Using UPET with PET-OMat-S, we search for the biaxial strain in the (001) plane that brings the mean nearest-neighbour distance of Ga2TeS (Ima2) to 2.6258 Å within 0.0020 Å. The accessible settings are restricted to -1.5, -0.75, 0, +0.75 and +1.5 %.

At -1.5 %, the result is 2.5961 Å. With the value too low, the next step follows from physics: stretching a crystal usually moves its atoms apart. Hence 0 %, giving 2.6145 Å. The last two results, joined by a straight line, meet the target near +0.92 %. At +0.75 %, the closest available setting, the value is 2.6269 Å. This is within tolerance, and the search ends.